**Finding a crystal with a target volume per atom among crystals of three elements**

Which of 14 crystals of three elements reaches a volume per atom of 32.88 Å³ within 0.90 Å³? I address this with PET-OMat-S+D3(BJ) calculations in UPET 0.3.1, one candidate after another.

The mean atomic mass is already known for every candidate and is listed below.

| candidate | mean atomic mass (u) |
|---|---|
| KAlTe2 (I4/mcm) | 80.3 |
| Li3GaN2 (I4_1/amd) | 19.8 |
| BeBrCl (Pban) | 41.5 |
| LiHO (P4/nmm) | 8.0 |
| TlHO2 (Pa-3) | 59.3 |
| Ga3InN4 (R3m) | 47.5 |
| BaBrF (P4/nmm) | 78.7 |
| Bi3SbTe6 (Pm) | 151.4 |
| AlGa4Sb5 (R3m) | 91.5 |
| Cd4Te3Se (Cm) | 113.9 |
| PtSn2S6 (P-3m1) | 69.4 |
| RbClO4 (F-43m) | 30.8 |
| Mg3ZnO4 (Cmmm) | 25.3 |
| In2SeS (P-6m2) | 85.2 |

In earlier results for crystals of three elements, candidates with a higher mean atomic mass mostly showed a larger volume per atom. I choose the next candidate accordingly.

For the first candidate, BeBrCl, the calculation gives 24.43 Å³. The value lies below the target, so I select BaBrF, with a higher mean atomic mass of 78.7 u. I find 25.60 Å³. Too low. A crystal with a higher mean atomic mass comes next, namely Cd4Te3Se at 113.9 u, which gives 33.15 Å³. I therefore take this crystal as the one I was looking for, since its result meets the target within the tolerance. In total I made three runs.